Among 12 crystals of space group R-3m, we seek a maximum zone-centre phonon frequency without LO shift of 738.4 cm⁻¹, within 20.0 cm⁻¹. Each trial is one PBEsol calculation in the unnamed plane-wave code.

Each candidate's mean atomic mass is available from the start:

```
candidate  mean atomic mass (u)
CsLaS2                    83.98
AlAgO2                    41.71
GaAgO2                    52.40
V2GaC                     45.90
Nb2C                      65.94
Si3C2                     21.66
ZrAlC2                    35.56
NaCd4P3                   70.69
Hf2Nb3N5                  70.57
Sr3Bi2O8                  62.22
Ta2BP                    100.92
InAgO2                    63.67
```

For crystals of space group R-3m, earlier results show that those with a higher mean atomic mass mostly have a lower maximum zone-centre phonon frequency without LO shift, so the choice follows mean atomic mass.

Calculating InAgO2 first yields a maximum zone-centre phonon frequency without LO shift of 600.5 cm⁻¹. This is too low, so a crystal with a lower mean atomic mass comes next: V2GaC, with a mean atomic mass of 45.90 u. It gives 731.6 cm⁻¹. Its value matches 738.4 cm⁻¹ within the tolerance, so this is the crystal looked for.